Screening crystals of two elements for a given value of density

Among 13 crystals of two elements, the aim is to find a crystal with a density of 8.62 g/cm³, within 0.20 g/cm³. The calculations use rev-vdW-DF2 in VASP and treat one candidate at a time.

The mean atomic mass of each candidate is already known and is listed below.

```
candidate          mean atomic mass (u)
Sb2O3 (Pmmn)                      58.30
CoTe2 (CdI2 type)                104.71
RuS2 (Pa-3)                       55.06
MnCl2 (CdI2 type)                 41.95
MoN (WC type)                     54.98
PtTe (R-3m)                      161.34
Sb2S3 (R-3m)                      67.94
PbO (P6_3mc)                     111.60
ReCl6 (R-3)                       56.99
WSe2 (R3m)                       113.93
PdTe (R-3m)                      117.01
Ga4P (P-43m)                      61.97
GeO (Pmn2_1)                      44.31
```

Among crystals of two elements, a higher mean atomic mass has mostly gone with a higher density in earlier results, and the search uses this as a guide.

The first result is that of PtTe: 11.56 g/cm³. With the value too high, a candidate with a lower mean atomic mass follows. PdTe, whose mean atomic mass is 117.01 u, gives 8.53 g/cm³. The crystal therefore meets the condition, and no further candidates need to be checked.